Using SevenNet-0 in SevenNet, we search for the strain along [001] under uniaxial stress at which the mean nearest-neighbour distance of La4BiSb3 (Pm-3m) equals 3.263 Å to within 0.004 Å. We should keep in mind that runs are possible only at -2.25, -1.5, -0.75 and 0 %.

The first run, at 0 %, gives 3.288 Å. We know that stretching a crystal usually moves its atoms apart. With the current value too high, this points us toward -1.5 %, and the run there gives 3.238 Å. The straight line through the two most recent runs crosses the target at about -0.75 %. Taking the closest available setting, -0.75 %, we find 3.263 Å. Since this is within the tolerance of the target, the search ends at this point.